**Tuning the mean nearest-neighbour distance of Na3YBr6 (Fm-3m) by pressure**

Which pressure gives Na3YBr6 (Fm-3m) a mean nearest-neighbour distance of 2.9201 Å, within 0.0100 Å? Runs with r2SCAN in VASP are used to find it. Runs are available only at 0, 2, 4 and 6 GPa.

The first setting is 0 GPa. It gives 2.9985 Å. The last result was too high. The next setting was chosen on the side indicated by a known effect. That effect is that pressure usually brings the atoms closer together. With 4 GPa, the value is 2.8565 Å. A linear estimate from the last two runs puts the target near 2.2 GPa. The closest setting is 2 GPa, which gives 2.9243 Å. The target is met at 2 GPa, with 2.9243 Å.